Among 11 crystals of space group R3m, a crystal is sought whose effective hole mass is 0.323 mₑ, within 0.050 mₑ. Each candidate is calculated in turn with WC, using Quantum ESPRESSO 7.5. The crystal structures had been relaxed beforehand with a different method, PBEsol. For each candidate, previous calculations provide the band gap, as shown below.

```
candidate	band gap (eV)
TiSiC2	1.222
B12SbP	2.551
ScGaO3	2.051
AlInAs2	0.437
InAlSb2	0.335
ScInO3	2.199
K4HgAsP	0.863
MgScGaO4	3.201
Si4SnC5	0.708
MgZnSe2	1.526
LuScO3	3.073
```

Within crystals of space group R3m, earlier data show that crystals with a larger band gap mostly also have a larger effective hole mass. This is used to direct the search.

The first candidate is ScInO3, whose effective hole mass comes out as 0.688 mₑ.

The result exceeds the target, so the search turns to a smaller band gap. With MgZnSe2, whose band gap is 1.526 eV, the value is 0.324 mₑ.

This lies within the tolerance of the target, and the crystal is the one looked for. The search ends after two runs.